Finding the thickness of a film with (10-10) faces that gives AlInCu2O4 (P-3m1) a target mean nearest-neighbour distance

This search aims to find the thickness of a film with (10-10) faces at which AlInCu2O4 (P-3m1) attains a mean nearest-neighbour distance of 1.883 Å, to within 0.001 Å, using PBE calculations in the unnamed code. Only the settings 5.4, 8.1, 10.8 and 13.5 Å were available for the calculations, and any answer must be drawn from them.

The first run, at 8.1 Å, gives 1.898 Å.

The result lies above the target, and with only one run the direction is unknown, so a second run follows at 10.8 Å, giving 1.901 Å.

The direction was wrong, so the next run is placed on the other side, at 5.4 Å, and gives 1.883 Å.

This meets the target of 1.883 Å within the tolerance, and the search stops.